Which of 12 crystals that contain sulfur has a volume per atom of 20.7 Å³ (tolerance 0.5 Å³)? Candidates are evaluated sequentially with MACE-MPA-0 in MACE.

Known values of mean atomic mass for all candidates are as follows.

| candidate | mean atomic mass (u) |
|---|---|
| NbAgS3 (R3) | 59.4 |
| Sc2AlGaS6 (R3) | 37.9 |
| TiSn3Se2S6 (Cm) | 62.9 |
| MgCd3Se2S2 (P-42m) | 72.9 |
| Pb6TeSe4S (P-6m2) | 143.2 |
| CsLiSO4 (P6_3) | 33.7 |
| ZnHgS2 (P-6m2) | 82.5 |
| CdBiS2I (C2/m) | 102.5 |
| NaBiSO (I4_1md) | 70.0 |
| Li8SO3 (P-42m) | 11.3 |
| Hg2PbS3 (P-3m1) | 117.4 |
| In2CS (R3m) | 68.4 |

Candidates are ordered using a trend found earlier for crystals that contain sulfur, in which a higher mean atomic mass mostly goes with a larger volume per atom. The search starts with In2CS: 21.3 Å³. The next candidate, TiSn3Se2S6, has a lower mean atomic mass of 62.9 u, chosen because the last result was too high. Its result is 23.9 Å³. For TiSn3Se2S6, the deviation from the target increased against expectation. Mean atomic mass alone does not determine the outcome. The next candidate, CsLiSO4, has a lower mean atomic mass of 33.7 u, chosen because the last result was too high. Its result is 17.1 Å³. Linear estimate: mean atomic mass of about 49.2 u. Among the remaining candidates, NbAgS3 (59.4 u) is nearest and yields 20.9 Å³. With this result, the crystal matching the target of 20.7 Å³ is found.